The aim is the biaxial strain in the (0001) plane giving Na2LiF3 (P-3m1) a minimum direct gap of 6.488 eV, within 0.020 eV, found by PBE calculations in Elk 10.4.9. Results are available solely for -2, -1, 0, +1 and +2 %.

A first calculation at 0 % yields 6.593 eV.

To learn which way lowers the value, which is too high, a second run at +2 % follows, with 6.400 eV.

A straight line through the last two runs reaches the target at about +1.1 %, and the nearest available setting, +1 %, gives 6.496 eV.

The target of 6.488 eV is thus met within the tolerance.